This search concerns ZrHfO4 (P-4m2). We want its volume per atom to come to 11.02 Å³, within 0.01 Å³, by choosing the strain along [001] under uniaxial stress. Each setting is calculated with PBEsol in Quantum ESPRESSO. The calculations can be done only at 0, +0.8, +1.6 and +2.4 %.

We begin with 0 %. This gives 10.99 Å³.

Our value is too low. It is known that stretching a crystal usually gives it more volume. This points to +0.8 % as the next setting. With +0.8 %, the value is 11.06 Å³. The search ends without a match. The results for 0 % and +0.8 % lie on either side of 11.02 Å³. Both miss the tolerance. We report 0 %, with 10.99 Å³, as the closest. Between the two results, a straight line reaches 11.02 Å³ at about +0.34 %.